# Maximum atomic spin moment search among crystals that contain tantalum

Which of 12 crystals that contain tantalum has a maximum atomic spin moment of 2.6 μB within 0.1 μB? Candidates calculated in turn with PBEsol using GPAW 26.7.0.

Candidates with their density of states near the Fermi level, as calculated before:

```
candidate             DOS within 0.2 eV of the Fermi level (states/eV per atom)
Ti3Ta (Fm-3m)                                                              2.12
Ti2Ta3Sn2C3 (P3m1)                                                         0.78
TaMnGa2 (Cmmm)                                                             0.56
TaCrN2 (I4mm)                                                              0.62
TiTaO4 (P-4m2)                                                             0.74
TiTaAl3Co3 (P-4m2)                                                         1.04
TaCrO4 (Cmmm)                                                              0.13
Ta2CrN3 (P-6)                                                              0.36
TaRuSn2O6 (Fm-3m)                                                          0.35
TaVS2 (R-3m)                                                               1.09
Ta2Co (antifluorite)                                                       1.17
TaCrSe4 (Cmmm)                                                             0.44
```

Guide for the search: in earlier results for crystals that contain tantalum, maximum atomic spin moment mostly falls as density of states near the Fermi level rises, a higher density of states near the Fermi level going with a smaller maximum atomic spin moment.

The first candidate, Ta2CrN3, gives 1.3 μB.

Below target, so lower density of states near the Fermi level next: TaCrO4, density of states near the Fermi level 0.13 states/eV per atom, gives 2.6 μB.

That meets the target of 2.6 μB, so this crystal is the one looked for. Stopped after two runs.